This search looks for the share of Sb replaced by Bi giving Li3Sb (Fm-3m) a lattice parameter c of 6.4831 Å, with a tolerance of 0.0080 Å. Each run is a PBEsol calculation in VASP 6.6.1. Runs can only be done at 0, 33.3, 66.7 and 100 %. Nothing in between is available.

A first calculation at 100 % comes out at 6.6361 Å. Value too high on the first run, at the limit of the range. With only one side left to try, 33.3 % is the obvious next step. It returns 6.5376 Å. The value moved towards the target without reaching it, so we go further, to 0 %, and get 6.4853 Å. That is within the tolerance of the target, so the search stops here after three runs.

All runs so far, in the order they were made:

```
share replaced (%),c (Å)
100,6.6361
33.3,6.5376
0,6.4853
```